**The biaxial strain in the (0001) plane needed for a chosen density in AlNi2SbO6 (R3)**

For AlNi2SbO6 (R3), which biaxial strain in the (0001) plane brings the density to 5.78 g/cm³, within 0.01 g/cm³? We calculate it with PBE, using VASP 6.6.1. Only -1, 0, +1 and +2 % are possible settings for a run here.

Run one, at −1 %: 5.94 g/cm³.

We are too high at the moment. We know that stretching a crystal usually lowers its density. That points to 0 %, which gives 5.87 g/cm³.

A straight line through the last two runs reaches the target at about +1.3 %. The nearest available setting is +1 %, and it gives 5.80 g/cm³.

That step went the right way but not far enough, so we go on to +2 %. It gives 5.74 g/cm³.

The two neighbouring settings +1 % and +2 % give results on either side of 5.78 g/cm³, and both are outside the tolerance. +1 % is the nearer of the two, with 5.80 g/cm³. If we connect the two results with a straight line, it meets 5.78 g/cm³ at about +1.3 %.

The table below lists every run described above, in the order they were made.

```
strain (%)  density (g/cm³)
−1                     5.94
0                      5.87
1                      5.80
2                      5.74
```